Density of TiCrN2 (P4/mmm) as a function of strain along [001] under uniaxial stress

The question addressed here is at which strain along [001] under uniaxial stress the density of TiCrN2 (P4/mmm) comes to 5.85 g/cm³, allowing a deviation of 0.01 g/cm³. Calculations with PET-OMat-S, run in UPET, are used to answer it. Runs can be carried out at -3, -2, -1 and 0 % and at no other settings.

A first calculation at -2 % returns 5.82 g/cm³.

The value so far was too low, and since stretching a crystal usually lowers its density, the search moved to -3 %, which gave 5.86 g/cm³.

This is within the tolerance of the target, so the search ended here after two runs.

By interpolation between the calculated points, the value would be exactly 5.85 g/cm³ at about -2.75 %.